One of 11 crystals of space group Amm2 is wanted whose Young's modulus is 248 GPa within 10 GPa. The Young's modulus comes from PET-MAD-S 1.6 runs in UPET, one crystal per run. The mean nearest-neighbour distance of each candidate is known from earlier calculations:

```
candidate  mean nearest-neighbour distance (Å)
HfTiSi4                                  2.518
GaCuTeS                                  2.375
HfNbSi4                                  2.530
TiTa2CN2                                 2.059
Si22SnC                                  2.260
In4As3P                                  2.602
Nb6Si2CN3                                2.297
Nb3V2CN4                                 2.161
CsKPb2Br6                                3.114
BaLaAuSi3                                2.699
Pt3Ru7                                   2.669
```

Among crystals of space group Amm2, a larger mean nearest-neighbour distance has mostly gone with a lower Young's modulus in earlier results, and the search uses this.

We start with GaCuTeS and obtain 64 GPa. The value falls short of the target, so the next candidate has a smaller mean nearest-neighbour distance. TiTa2CN2, at 2.059 Å, gives 394 GPa. A straight line through the last two results gives a target mean nearest-neighbour distance of about 2.199 Å. Nb3V2CN4, at 2.161 Å, is the closest one left and yields 490 GPa. Nb3V2CN4 breaks the rule of thumb: its result lies further from the target, so more than the mean nearest-neighbour distance plays a part. Since that is too high, Nb6Si2CN3, with a larger mean nearest-neighbour distance of 2.297 Å, is next. Result: 241 GPa. It meets the target 248 GPa, and the search ends with this crystal.